The aim was a density of 7.73 g/cm³ for Nb3Si (Pm-3n), within 0.01 g/cm³, by varying the biaxial strain in the (001) plane. Calculations used PET-OMat-S in UPET 0.3.1. Only -2.25, -1.5, -0.75 and 0 % are available as settings for the runs.

At 0 %, the result is 7.56 g/cm³. It is known that stretching a crystal usually lowers its density. The result so far was too low, so the next setting was −1.5 %. This gave 7.66 g/cm³.

From a straight line through the last two results, the target lies at about −2.55 %. At −2.25 %, the closest setting, the value is 7.73 g/cm³. This lies within the tolerance, which ends the search after three runs.